Which of 15 crystals of three elements has a mean nearest-neighbour distance of 2.4279 Å, within 0.0500 Å? To find out, the mean nearest-neighbour distance is calculated with PBE in Quantum ESPRESSO 7.5 for one candidate at a time. Each candidate's mean atomic mass is known beforehand and appears in the table below.

| candidate | structure | mean atomic mass (u) |
|---|---|---|
| SnPb3Te4 | Pm-3m | 156.34 |
| TiTa5C6 | P-3m1 | 85.39 |
| MoPb2O5 | C2/m | 73.79 |
| Al2Co2Cu | I4/mmm | 47.08 |
| BaCuP | P6_3/mmc | 77.28 |
| Hf3Ni2Si3 | Cmcm | 92.14 |
| SrPd2Ge2 | I4/mmm | 89.14 |
| TiSiO4 | P2_1/c | 23.32 |
| Si2GeSn3 | Imm2 | 80.82 |
| La3ScO6 | R3 | 55.77 |
| Ta5NbC6 | Cmmm | 89.14 |
| TiTaRu2 | P4/mmm | 107.74 |
| Cs3Sb2I9 | P-3m1 | 127.45 |
| In7As2P5 | R3m | 79.18 |
| Cu2PdSn | P-6m2 | 88.06 |

Earlier results for crystals of three elements show that those with a higher mean atomic mass mostly have a larger mean nearest-neighbour distance. This trend guides the choice of candidates.

Calculated first, La3ScO6 has a mean nearest-neighbour distance of 2.2323 Å.

This is too low, so a crystal with a higher mean atomic mass comes next: MoPb2O5, with 73.79 u. It gives 1.9897 Å.

The step to MoPb2O5 did not bring the value closer to the target, despite the rule of thumb. Evidently the mean atomic mass is not the only factor, and the search proceeds. Being too low, the value points to a higher mean atomic mass. Accordingly, TiTaRu2 (107.74 u) is calculated next, giving 2.6919 Å.

Drawing a straight line through the last two points, one expects the target at a mean atomic mass of roughly 94.98 u. The nearest remaining crystal is Hf3Ni2Si3, with 92.14 u, which yields 2.4598 Å.

That matches the target of 2.4279 Å within the tolerance, so this is the crystal that was looked for.